For ZrHfO4 (P-4m2), which biaxial strain in the (001) plane brings the minimum direct gap to 5.07 eV, within 0.01 eV? We calculate it with r2SCAN, using VASP 6.6.1. Only -3, -2, -1 and 0 % are possible settings for a run here.

Starting from 0 %, we obtain 4.92 eV.
The first run used a setting at the end of the range. Its result was too low. Only settings on one side remain. The next run uses -2 %. It gives 5.07 eV.
That is inside the tolerance. No further runs are needed.